Which biaxial strain in the (001) plane gives NiRuGe2 (P2_1/m) a density of states near the Fermi level of 0.267 states/eV per atom, within 0.006 states/eV per atom? We address this with rSCAN calculations in VASP 6.6.1. Calculations are available only at -2.4, -1.2, 0, +1.2 and +2.4 %.

At -2.4 %, the first calculation yields 0.252 states/eV per atom. Starting from the end of the range gives a value that falls short of the target. All remaining settings lie on one side. The next choice is 0 %, giving 0.319 states/eV per atom. The target lies between the results at -2.4 % and 0 %, so the next run is at -1.2 %, between the two. It gives 0.281 states/eV per atom. Between -2.4 % and -1.2 %, two neighbouring settings, the result passes the target of 0.267 states/eV per atom. Both results lie outside the tolerance. With 0.281 states/eV per atom, -1.2 % is the closer of the two. The target would be reached at roughly -1.8 % on a straight line.